**ZnPb2Te2Se (P3m1) with the pressure varied to match a required density**

Using r2SCAN in VASP, we searched for the pressure at which the density of ZnPb2Te2Se (P3m1) equalled 8.07 g/cm³ within 0.07 g/cm³. Only 0, 1.5, 3 and 6 GPa were open to calculation, so the answer had to be chosen from among these values.

The search started with a run at 0 GPa, which gave 7.20 g/cm³. Given a value that was too low, and given that pressure raises the density, the search moved to 3 GPa. The calculation returned 8.06 g/cm³. With the result inside the tolerance around the target of 8.07 g/cm³, the search finished after two runs.